## Search among crystals of two elements for a chosen density

Which of 12 crystals of two elements has a density of 3.559 g/cm³, within 0.500 g/cm³? The density is calculated for one candidate at a time with MACE-MPA-0 in MACE 0.3.16.

Each candidate is listed below with its mean atomic mass, which is already known.

```
candidate    structure  mean atomic mass (u)
Ge5C              P3m1                 62.53
RhRu            P4/mmm                101.99
ScAl2      cubic Laves                 32.97
TaGe          P6_3/mmc                126.79
Al2Ir            P-62m                 82.06
IrRu           WC type                146.64
GeC        zinc blende                 42.32
MnW          CsCl type                119.39
NiO               R-3m                 37.35
CuBi         NiAs type                136.26
CoRh3       Cu3Au type                 91.92
Co7W              Pmm2                 74.55
```

Within crystals of two elements, the density is mostly higher where the mean atomic mass is higher. Earlier results show this trend. It guides which candidate comes next.

Co7W is calculated first. It gives 10.869 g/cm³. Too high. NiO is chosen next for its lower mean atomic mass of 37.35 u. The result is 6.466 g/cm³. Above the target. The search turns to ScAl2, whose mean atomic mass is 32.97 u, a lower value. Its result is 2.994 g/cm³. Search closed without a match after three runs. The results so far and the search rule put the wanted mean atomic mass between 32.97 u and 37.35 u. No untried candidate has a mean atomic mass in that interval. The closest result was that of ScAl2, at 2.994 g/cm³.